This section determines the biaxial strain in the (001) plane at which the density of states near the Fermi level of Fe2Ni4SiGe (P4/mmm) equals 1.260 states/eV per atom to within 0.006 states/eV per atom, using LDA calculations in VASP. Only the settings -1, 0, +1 and +2 % are accessible to the calculations.

At +2 %, the first calculation yields 1.275 states/eV per atom. The search began at an extreme of the available settings. The value obtained there was too high, which leaves only settings on one side. Of these, +1 % is taken next and gives 1.243 states/eV per atom. The available settings do not include one that reaches 1.260 states/eV per atom within the tolerance. The results for the neighbouring settings +1 % and +2 % lie on either side of it, with +2 % the closer at 1.275 states/eV per atom. Linear interpolation between these results gives about +1.5 %.